## Selecting one of the crystals of space group Amm2 by its effective hole mass

The search covers 10 crystals of space group Amm2. The goal is an effective hole mass of 0.52 mₑ, within 0.06 mₑ. Each candidate is calculated in turn with mBJ in VASP. Before these calculations, all crystal structures had been relaxed with r2SCAN. The minimum direct gap of each candidate is known from earlier calculations. The table lists it.

```
candidate     minimum direct gap (eV)
Mg2Cd2TeSeS2                      2.4
NbPb2BiO6                         2.6
CaHf2PbO6                         4.4
Li8GeSnO8                         5.2
Sc2Al3GaN6                        2.8
Zn2Cd2TeSeS2                      1.9
CsLuTi2O6                         3.7
ScTaPb2O6                         3.7
LuHfAlO5                          5.4
CaZn3O4                           3.2
```

For crystals of space group Amm2, earlier results link minimum direct gap and effective hole mass. A larger minimum direct gap usually comes with a larger effective hole mass. The next candidate is chosen on this basis.

1. Li8GeSnO8 goes first and gives 1.92 mₑ.
2. This is above the target. A candidate with a smaller minimum direct gap is needed, and Sc2Al3GaN6 (2.8 eV) is chosen. It gives 0.51 mₑ.

This is the crystal sought. The search took two runs.